I want to know at what strain along [1-100] under uniaxial stress the density of AlFeBi2O6 (R3) comes to 8.063 g/cm³, within 0.007 g/cm³, and I determine this from PBE calculations run in GPAW 26.7.0. Runs are available only at -1.2, 0, +1.2 and +2.4 %.

The first run, at 0 %, gives 8.036 g/cm³. Status: the value is too low. From physics, stretching a crystal usually lowers its density. I therefore ran -1.2 % next, which returned 8.058 g/cm³. That meets the target within tolerance. I ended the search after two runs.